**Thickness of a film with (0001) faces as a means of setting the band gap of SiO2 (P3_221)**

At which thickness of a film with (0001) faces does the band gap of SiO2 (P3_221) reach 6.46 eV, within 0.01 eV? This was determined by PBE0@PBE calculations in GPAW. Before these calculations, all structures were relaxed with PBEsol. Runs can be carried out at 5.5, 7.3, 9.1 and 10.9 Å and at no other settings.

The first run, at 9.1 Å, gives 6.41 eV. The value is too low. To establish which way to move, a further run is made at 5.5 Å, with the result 6.19 eV. As the previous step moved away from the target, the search turns to 10.9 Å, on the opposite side. The result is 6.45 eV. The tolerance is satisfied with this run, which concludes the search after three runs.